Screening of crystals that contain vanadium for a specified formation energy

To find which of 12 crystals that contain vanadium reaches a formation energy of -0.4932 eV/atom to within 0.1000 eV/atom, candidates were calculated in turn using PBE as implemented in VASP.

For each candidate, the mean nearest-neighbour distance had already been calculated. These values are as follows.

```
candidate           mean nearest-neighbour distance (Å)
TiNbVN3 (P-6m2)                                   2.135
Zr3V (Fm-3m)                                      3.005
HfV2WSi4 (Pm)                                     2.510
NbVO4 (I-4m2)                                     1.987
TaVC (P3m1)                                       2.097
BaNb2V2O11 (R-3m)                                 1.846
La2VAlO6 (P4/mmm)                                 2.070
Cs4VBiCl12 (P-3m1)                                2.742
CsVAs2Te7 (C2)                                    2.773
NbV2MoO8 (Cmmm)                                   1.970
Ti2V2PdSi3 (Pm)                                   2.473
VMoAs2 (P-3m1)                                    2.517
```

The choice was guided by earlier results for crystals that contain vanadium, in which a larger mean nearest-neighbour distance usually accompanied a higher formation energy. A calculation for Zr3V, the first candidate, yields 0.1698 eV/atom. This is too high, so a crystal with a smaller mean nearest-neighbour distance is taken next: CsVAs2Te7, with a mean nearest-neighbour distance of 2.773 Å. It gives -0.1715 eV/atom. According to a linear estimate, the target corresponds to a mean nearest-neighbour distance of about 2.554 Å. The candidate closest to this among those left is VMoAs2 (2.517 Å), with a result of -0.3445 eV/atom. Since the value exceeds the target, the next candidate is Ti2V2PdSi3, whose mean nearest-neighbour distance is smaller at 2.473 Å. Its result is -0.4598 eV/atom. Ti2V2PdSi3, at -0.4598 eV/atom, fulfils the requirement, completing the search after four runs.